# Tuning the effective electron mass of CdCl2 (P-4m2) by number of layers

Calculations (r2SCAN+D3(BJ), VASP) are used to find at which number of layers the effective electron mass of CdCl2 (P-4m2) equals 0.562 mₑ, to within 0.008 mₑ. No settings other than 1, 2, 3 and 5 layers can be run.

A first run at 5 layers gives 0.397 mₑ.
Since the first run, at the outermost setting, came out too low, the search is confined to the settings on one side of it. The next run, at 2 layers, gave 0.462 mₑ.
Since the last step fell short, the setting is moved on to 1 layer, which gives 0.563 mₑ.
This is within the tolerance, and the search ends.

The runs described above are tabulated below in order of execution.

\begin{tabular}{lr}
\hline
layers & electron mass (mₑ) \\
\hline
5 & 0.397 \\
2 & 0.462 \\
1 & 0.563 \\
\hline
\end{tabular}